# Finding the biaxial strain in the (100) plane for a target volume per atom in TiAl2Ni (Pmc2_1)

The goal is the biaxial strain in the (100) plane at which TiAl2Ni (Pmc2_1) has a volume per atom of 14.22 Å³, to within 0.03 Å³. Runs use PBEsol in the unnamed plane-wave code. Runs are restricted to 0, +1, +2 and +3 %, and no other settings can be requested.

A first run at 0 % yields 14.04 Å³. So far the result is too low. It is known that stretching a crystal usually gives it more volume, so +2 % is the next setting to try. It gives 14.39 Å³.

The last two runs, joined by a straight line, point to about +1.0 %. The closest setting we can use is +1 %, giving 14.22 Å³. This is within the tolerance, so the search ends.